Goal: a volume per atom of 18.159 Å³ for Li2Se (antifluorite), within 0.100 Å³, by adjusting the share of Se replaced by S. Calculations: PBE, VASP 6.6.1. The only settings available for runs are 0, 25, 50, 75 and 100 %.

At 25 % the result is 17.459 Å³. Too low so far. With only one point the direction is unclear, so the second run is at 75 %, giving 16.164 Å³. That step went the wrong way, so I tried 0 %, on the other side. It gives 18.128 Å³. This meets the target of 18.159 Å³ within the tolerance, and I stopped after three runs.